We want the biaxial strain in the (0001) plane at which GaSe (R3m) has a band gap of 1.266 eV. A deviation of up to 0.040 eV is acceptable. The calculations use PBE+D3(BJ) in VASP 6.6.1. Runs are available only at -3, -1.5, 0 and +1.5 %.

The search starts at 0 %, which gives 0.780 eV. Too low so far. We cannot yet tell which way to move. The second run, at -3 %, yields 1.270 eV. The result is close enough to 1.266 eV. The search is complete after two runs.